The aim is to find the strain along [1-100] under uniaxial stress at which Al3Ir (R-3m) attains a volume per atom of 15.08 Å³, to within 0.01 Å³. Calculations with PET-OMAD-S in UPET 0.3.1 provide the answer. Only the settings -2.4, -1.6, -0.8 and 0 % enter the calculations, so the answer must come from among them.

At 0 %, the first calculation yields 15.19 Å³. The value so far is too high. Since stretching a crystal usually gives it more volume, the search moves to -1.6 %, which gives 15.07 Å³. This is within the tolerance of the target value, so the search ends.